**Search over the pressure for a target elastic constant C13 of MoSi2 (I4/mmm)**

This search looked for the pressure that gave MoSi2 (I4/mmm) an elastic constant C13 of 101 GPa, within 1 GPa. The elastic constant C13 was calculated with PBEsol, using VASP. The only settings at which runs could be carried out were 0, 1.5, 3, 4.5 and 6 GPa.

The search began at 0 GPa, with a result of 97 GPa. With the first result too low at the outermost setting, only one direction was left to search. I then ran 1.5 GPa, and it gave 101 GPa. This was within the tolerance of the target, so the search ended.